Dependence of the mean nearest-neighbour distance of TiSi (Cmmm) on the thickness of a film with (100) faces

This section determines the thickness of a film with (100) faces that brings the mean nearest-neighbour distance of TiSi (Cmmm) to 2.6278 Å, to within 0.0010 Å, using PET-OMat-S as implemented in UPET 0.3.1. Calculations are available only at the settings 5.4, 7.2, 9.1 and 10.9 Å.

A first calculation at 7.2 Å gives a value of 2.6302 Å.

The value is above the target, and one result alone does not indicate the direction to go. A second run at 9.1 Å gives 2.6275 Å. That result is within the tolerance, and the search is complete after two runs.